The aim is to find the biaxial strain in the (010) plane at which VReMo2S8 (Imm2) has a density of 5.43 g/cm³, to within 0.02 g/cm³. I use rev-vdW-DF2 in VASP. The settings I can compute are limited to -2.4, -1.2, 0, +1.2 and +2.4 %.

My first run is at -2.4 %. It gives 5.63 g/cm³. So far the result is too high. Because stretching a crystal usually lowers its density, the next run used -1.2 %. It gives 5.52 g/cm³. Fitting a straight line to the last two runs, I expect the target near -0.2 %. The run at 0 %, the nearest option, gives 5.42 g/cm³. This meets the target within the tolerance, which ends the search after three runs.